Adjusting number of layers to reach a target band gap in SnF4 (I4/mmm)

Calculations at the LDA level in GPAW 26.7.0 are used here to find at which number of layers the band gap of SnF4 (I4/mmm) equals 3.531 eV, within 0.040 eV. Before these calculations, all structures were relaxed with r2SCAN+D3(BJ). We can run the calculations at 1, 2, 3 and 4 layers, and at no other settings.

The first run, at 4 layers, gives 3.405 eV. Too low at the extreme setting means the remaining settings are all on one side. The next run uses 2 layers and returns 3.748 eV. The target lies between the results at 2 layers and 4 layers, so the next run is at 3 layers, in between. It gives 3.509 eV. Being within the tolerance, this result concludes the search.